Which of 8 crystals of space group I-4m2 has a formation energy of −0.875 eV/atom, within 0.060 eV/atom? Formation energy is calculated one candidate at a time with HSE06 in VASP. The table gives the volume per atom of each candidate, taken from earlier calculations.

| candidate | volume per atom (Å³) |
|---|---|
| Ga2In3P5 | 23.46 |
| Sc3Ga5N8 | 12.53 |
| GaInAsP | 24.31 |
| SiGeSn2O8 | 10.95 |
| Zn4CdSe3S2 | 22.86 |
| In3As2P | 27.47 |
| Zr2SiGeO8 | 11.30 |
| In2AgAsSe2 | 28.34 |

In earlier results for crystals of space group I-4m2, the formation energy is mostly higher when the volume per atom is larger. This is used to pick candidates.

The first candidate, In2AgAsSe2, gives −0.486 eV/atom.

The result is too high, so GaInAsP follows, its volume per atom smaller at 24.31 Å³. Result −0.381 eV/atom.

Contrary to the guide, GaInAsP is further off. Volume per atom alone does not set the result. Continuing. To bring the result down, Zn4CdSe3S2 was tried, having a smaller volume per atom of 22.86 Å³. It gives −0.854 eV/atom.

This is the crystal sought, found after three runs.